To find the share of S replaced by Se at which WMoTe2S2 (single layer) has a lattice parameter b of 5.96 Å, within 0.01 Å, a series of PBE calculations was run in VASP. Runs can be performed at 0, 25, 50, 75 and 100 %, and at no settings in between.

Starting from 50 %, the first result is 5.89 Å.

To learn which way the value moves, a second run is made at 100 %, since the result so far is too low. This run gives 5.96 Å.

The result lies within the tolerance, and the search is complete after two runs.